Aim: to find the share of Bi replaced by Sb at which the lattice parameter a of Bi2S2O (P4/nmm) reaches 3.896 Å, within 0.002 Å. Method: HSE06+D3 calculations in VASP 6.6.1. Only the settings 0, 5, 12.5 and 25 % are available for the calculations.

Starting at 5 %, the calculation yields 3.925 Å. Above target, direction unknown. Second run at 25 %: 3.897 Å. The value is within the tolerance, which ends the search after two runs.